To find the share of Cd replaced by Hg at which the maximum zone-centre vibration frequency of CdO (rock salt) comes to 328.00 cm⁻¹, give or take 3.00 cm⁻¹, I did a series of PET-OMAD-S runs in UPET. The only settings available for runs are 0, 25, 50, 75 and 100 %.

I started at 0 %, which gives 395.04 cm⁻¹. Since the starting setting was already an extreme one and the result was too high, I could only move in one direction. The next run, with 50 %, gives 351.14 cm⁻¹. From a linear estimate over the last two runs, the target should be near 76 %. The nearest setting I can use is 75 %: 328.22 cm⁻¹. That is close enough to 328.00 cm⁻¹, so I ended the search here.